### Finding the pressure that gives Ti2SiGe (Pmmm) a chosen lattice parameter a

This record follows a search for the pressure that brings the lattice parameter a of Ti2SiGe (Pmmm) to 3.5942 Å, within 0.0050 Å. All runs used PBE in CP2K. Results can be looked up for the settings 0, 5, 10 and 15 GPa, but not for any intermediate setting.

The search begins with a run at 15 GPa. The result is 3.5842 Å.

The value so far is too low. Since pressure usually shortens the lattice parameters, the next run moves to 10 GPa, which gives 3.6098 Å.

The search ends without a match. Between 10 GPa and 15 GPa the result crosses 3.5942 Å, yet both miss the tolerance. 15 GPa comes closest, giving 3.5842 Å. By linear interpolation, the target would be reached near 13.0 GPa.